**Al4Sb3As (I-42m): finding the biaxial strain in the (001) plane that gives a chosen volume per atom**

At what biaxial strain in the (001) plane does the volume per atom of Al4Sb3As (I-42m) reach 26.88 Å³, within 0.07 Å³? Calculations with PBEsol in Quantum ESPRESSO 7.5 answer this question. Runs are possible at -2.4, -1.2, 0, +1.2 and +2.4 % and at no other setting.

A first calculation at 0 % gives 27.45 Å³.

At this stage the value is too high. Because stretching a crystal usually gives it more volume, the search moves to −1.2 %. The result is 27.10 Å³.

The last two runs define a straight line. It meets the target at roughly −2.0 %, so the next run is at −2.4 %. The value is 26.75 Å³.

The settings −2.4 % and −1.2 % are neighbours in the list of those available. The target of 26.88 Å³ lies between their results. Neither result falls within the tolerance. The closer of the two is −2.4 %, with 26.75 Å³. A straight line between the two results reaches the target at about −2.0 %.